This record addresses the following question: at which pressure does the volume per atom of La2ScAlO6 (P4/mmm) reach 11.30 Å³, within 0.03 Å³? The answer is determined by calculations with PBEsol in VASP 6.6.1. The search is restricted to the computed settings, namely 0, 2.5, 5, 7.5 and 10 GPa.

The search begins at 7.5 GPa, where the result is 11.42 Å³.

As pressure lowers the volume per atom, and the value obtained so far was too high, the search continued with 10 GPa. The result was 11.29 Å³.

This is within the tolerance, and the search ends here.

By interpolation between runs, the setting for exactly 11.30 Å³ is about 9.81 GPa.